Progress report: pressure and the lattice parameter a of MgCu2SiO4 (P-3m1)

The aim of this search is the pressure that brings the lattice parameter a of MgCu2SiO4 (P-3m1) to 2.873 Å within 0.004 Å. All runs use PBE in VASP 6.6.1. I can only run calculations at the following settings: 0, 3, 6 and 9 GPa.

My first calculation was at 0 GPa. The result is 2.957 Å. The value so far was too high. Since pressure usually shortens the lattice parameters, I moved to 3 GPa, on the side this points to, and obtained 2.927 Å. The linear estimate from the last two runs is about 8.4 GPa. At 9 GPa, the nearest setting I can use, the result is 2.876 Å. This is within the tolerance, so I stopped the search after three runs.